This page tracks a search: what biaxial strain in the (111) plane brings the maximum zone-centre phonon frequency without LO shift of AlSb (zinc blende) to 305.9 cm⁻¹, to within 0.7 cm⁻¹? The calculations use PBEsol in VASP. We can run the calculations only at -1.2, 0, +1.2 and +2.4 %.

The first run, at 0 %, gives 312.1 cm⁻¹.

This is too high, and one run does not show which way to go, so we try −1.2 % next. It gives 319.0 cm⁻¹.

From the last two runs, a linear estimate gives about +1.1 %. The nearest setting we can use is +1.2 %, and it gives 308.7 cm⁻¹.

Fitting a straight line to the last two runs puts the target near +1.9 %. We take +2.4 %, the closest setting, which yields 305.8 cm⁻¹.

With this result inside the tolerance, the search is complete.